Using r2SCAN (shifted to the PBE0 gap) in VASP 6.6.1, we search for the share of Sn replaced by Si at which the onset of strong absorption of Ca3SnO (Pm-3m) comes to 1.170 eV, allowing a deviation of 0.005 eV. The setting must come from the list 0, 25, 50, 75 and 100 %, as these are the only values at which a run is possible.

A first calculation at 75 % returns 1.203 eV.

The value exceeds the target, and one point alone gives no direction. We therefore run at 50 % and find 1.168 eV.

The value falls within the tolerance, which concludes the search.